### Pressure required for a target mean nearest-neighbour distance in W2MoO9 (P4/mmm)

W2MoO9 (P4/mmm): the pressure is sought at which the mean nearest-neighbour distance equals 1.8815 Å within 0.0010 Å. Runs use r2SCAN in VASP 6.6.1. Runs are available only at 0, 2, 4 and 8 GPa.

Starting at 0 GPa, the calculation gives 1.9005 Å. The last result was too high. Given that pressure usually brings the atoms closer together, 2 GPa is chosen next. It yields 1.8953 Å. The last two runs, joined by a straight line, put the target near 7.3 GPa. The run at 8 GPa, the closest setting available, gives 1.8810 Å. The result lies within tolerance. Total: three runs.